The aim is to find the share of V replaced by Hf at which TiV3Mo8 (P-4m2) has a lattice parameter a of 5.2527 Å, to within 0.0090 Å. Calculations use PBEsol in GPAW. The setting can take the values 0, 33.3, 66.7 and 100 %, and runs at intermediate settings are not possible.

We start at 33.3 % and obtain 5.1834 Å. Too low, but a single run does not tell us the direction. At 100 % the result is 5.2730 Å. The target sits between the runs at 33.3 % and 100 %. At 66.7 %, between them, the value is 5.2302 Å. Neither 66.7 % nor 100 % meets the tolerance, although the target of 5.2527 Å lies between their results and the two settings are neighbours. The closest result is 5.2730 Å, from 100 %. Drawing a straight line between both results gives about 84 % for the target.